The search covers 11 crystals that contain chlorine, with the goal of a formation energy of -1.98 eV/atom within 0.06 eV/atom. One candidate at a time is calculated with PBEsol, run in VASP 6.6.1.

The table below gives the mean nearest-neighbour distance of each candidate, taken from earlier calculations.

```
candidate            mean nearest-neighbour distance (Å)
Ca2BrCl3 (P-6m2)                                   2.664
Cs3MgCl5 (I4/mcm)                                  2.829
BeCdNCl (P3m1)                                     1.881
BaCl2 (P-62m)                                      3.124
Rb3KCl4 (Pm-3m)                                    3.240
Li3AgPCl (R3m)                                     2.358
Ca2AsCl (P3m1)                                     2.810
Cs4WSnCl12 (P4/mmm)                                2.680
GaCl2 (Pnna)                                       2.330
CsCrCl3 (C2/m)                                     2.614
Li3ICl2 (I4/mmm)                                   2.495
```

Among crystals that contain chlorine, a larger mean nearest-neighbour distance has mostly gone together with a lower formation energy in earlier results, and the search uses this as a guide.

The first calculation, for Ca2AsCl, yields a formation energy of -1.65 eV/atom.

The value is above the target. The next candidate therefore has a larger mean nearest-neighbour distance: BaCl2, at 3.124 Å, gives -2.60 eV/atom.

A straight line through the last two results puts the target at a mean nearest-neighbour distance of about 2.919 Å. Of the crystals left, Cs3MgCl5 comes nearest (2.829 Å), and it gives -2.01 eV/atom.

Its result matches the target of -1.98 eV/atom within the tolerance, so the search stops after three runs with this crystal.